Adjusting pressure to reach a chosen density in Sc (fcc)

I wanted to find the pressure at which the density of Sc (fcc) reaches 3.45 g/cm³, within 0.03 g/cm³, using PBEsol calculations in the unnamed code. The available settings are limited to -2, -1, 0, 0.3, 0.7, 1.5, 3, 5, 7.5 and 10 GPa, and I have no runs at any other value.

At 1.5 GPa, the first result was 3.25 g/cm³.

The last value was too low. Because pressure raises the density, I chose 5 GPa for the next run, and it gave 3.43 g/cm³. At 5 GPa I obtained 3.43 g/cm³, which meets the target. In total I needed two runs.